Using r2SCAN+rVV10 in the unnamed plane-wave code, we look for the biaxial strain in the plane normal to [001] at which the width of the top valence band of MoSe2 (2H-MoS2 type) comes to 1.46 eV, with a tolerance of 0.02 eV. Our runs are limited to the settings -4.79, -3.43, -0.56, 0, +1.12 and +4.55 %.

We start at 0 % and obtain 1.38 eV. Because the result is too low and one run gives no direction, we add a run at +1.12 %, which yields 1.42 eV.

The direction is right but the step is too small. At +4.55 %, further along, the result is 1.46 eV. Since the value is within the tolerance, the search ends.

The following table summarises each run of this search in the order it takes place.

```
strain (%)	top valence band width (eV)
0	1.38
1.12	1.42
4.55	1.46
```